Find, among 12 crystals that contain ruthenium, one with a density of states near the Fermi level of 0.51 states/eV per atom within 0.04 states/eV per atom. Each candidate is calculated in turn with PBE in CP2K.

The mean atomic mass of each candidate is already known:

```
candidate   structure  mean atomic mass (u)
RbRu2BiO6      P4/mmm                 59.26
TiAlRu2       Heusler                 69.25
NaLaRu2O6       I-42m                 46.00
NiCuRu           Fmm2                 74.44
Sr2NbRuO6        I4/m                 46.52
Ru3W             R-3m                121.76
Al4CoNi2Ru       R-3m                 48.16
RuRe            P-3m1                143.64
SrRuO3         I4/mcm                 47.34
Sr2ZrRuO6        C2/m                 46.35
LaRu2          P6/mmm                113.68
TiNbRu2        P4/mmm                 85.73
```

Earlier results for crystals that contain ruthenium show that a higher mean atomic mass mostly goes with a higher density of states near the Fermi level. This guides the choice.

First, Sr2NbRuO6. Its density of states near the Fermi level comes out as 0.33 states/eV per atom. Since the value is too low, RbRu2BiO6 follows, its mean atomic mass being higher at 59.26 u. It yields 0.50 states/eV per atom. This is the one looked for. It agrees with 0.51 states/eV per atom within the tolerance.